The target was a work function of 4.368 eV, within 0.050 eV. The candidates were 13 films that contain platinum. I calculated one at a time, with PBEsol in GPAW 26.7.0. Earlier calculations give the mean nearest-neighbour distance for each candidate:

| candidate | crystal structure | film | mean nearest-neighbour distance (Å) |
|---|---|---|---|
| CuPt(10-10) | R-3m | 6.2 Å | 2.558 |
| CoNi2CuPt(001) | – | 12 Å, Pt at the surface | 2.444 |
| Ni3Pt(110) | P4/mmm | 7.4 Å | 2.415 |
| ZnAl2Ga2Pt(010) | R3m | 8.4 Å | 2.509 |
| AlCoPtIr(110) | – | 8 Å, Pt at the surface | 2.495 |
| PtAs2(001) | C2/m | 22.1 Å | 2.513 |
| PtGe2(100) | Pnnm | 11.6 Å | 2.456 |
| BaPtSi3(100) | I4mm | 6.6 Å | 2.609 |
| Ga6Cu5Pt4(110) | – | 10 Å, Pt at the surface | 2.450 |
| Al2Pt(110) | antifluorite | 6.3 Å | 2.509 |
| Cs2PdPt2Se4(110) | Fmmm | 8.6 Å | 2.676 |
| Cu3AgPt2(010) | Amm2 | 7.4 Å | 2.582 |
| CoPt(110) | P4/mmm | 11.3 Å | 2.565 |

Earlier results help here. For films that contain platinum, those with a larger mean nearest-neighbour distance mostly show a smaller work function. So the mean nearest-neighbour distance guides the search.

First up was Ni3Pt(110). The result was 5.243 eV. That is too high, so I picked a crystal with a larger mean nearest-neighbour distance: CoPt(110), at 2.565 Å. It gave 5.207 eV. The result was above the target. So I went to a larger mean nearest-neighbour distance and chose BaPtSi3(100) (2.609 Å). That gave 3.708 eV. A straight line through the two latest results hits the target at a mean nearest-neighbour distance of about 2.590 Å. The best match left is Cu3AgPt2(010), at 2.582 Å, and it gave 4.892 eV. The search came up empty after four runs. For a target of 4.368 eV, the results and the search rule say the mean nearest-neighbour distance should lie between 2.582 Å and 2.609 Å. No untried candidate does. Cu3AgPt2(010) was the closest, at 4.892 eV.